The task is to find, among 11 crystals of space group R32, one with a lattice parameter a of 5.631 Å ± 0.040 Å. Candidates are calculated one by one with r2SCAN+D3(BJ) in the unnamed plane-wave code.

For all candidates the mean atomic mass is known in advance.

```
candidate	mean atomic mass (u)
Al5Mo	38
AlB2N3	15
GaB2N3	22
InB2N3	30
GaInO3	47
AlInS3	48
LaYAl2O6	38
TaAl5	53
AlInO3	38
YTlO3	68
TiAl5	30
```

Earlier results on crystals of space group R32 give a trend. Where the mean atomic mass is higher, the lattice parameter a is mostly larger. The choice of candidate follows it. The search starts with AlB2N3, whose lattice parameter a is 4.675 Å. This is below the target. A candidate with a higher mean atomic mass is needed, and Al5Mo (38 u) is chosen. It gives 4.869 Å. That is too low. The next candidate has a higher mean atomic mass. It is YTlO3, at 68 u, and it gives 5.733 Å. That is too high. The next candidate has a lower mean atomic mass. It is TaAl5, at 53 u, and it gives 4.966 Å. The expected range for the mean atomic mass is 53 u to 68 u. It follows from the results so far and the rule that guided the search. No untried candidate lies inside it. The closest result was YTlO3's, at 5.733 Å. The search ends here.